Problem: determine the biaxial strain in the plane normal to [001] that gives KI (rock salt) a volume per atom of 41.12 Å³ ± 0.20 Å³. Method: PBEsol, as run in the unnamed plane-wave code. Calculations are available only at the following settings: -2.5, 0, +1.5 and +3 %.

The search starts at 0 %. The result there is 42.98 Å³. The current value is too high, and stretching a crystal usually gives it more volume. Accordingly, −2.5 % is chosen next. It gives 41.10 Å³. Since this value is within the tolerance, no further run is needed. In total, the search took two runs. Linear interpolation between the runs places the exact value 41.12 Å³ at roughly −2.47 %.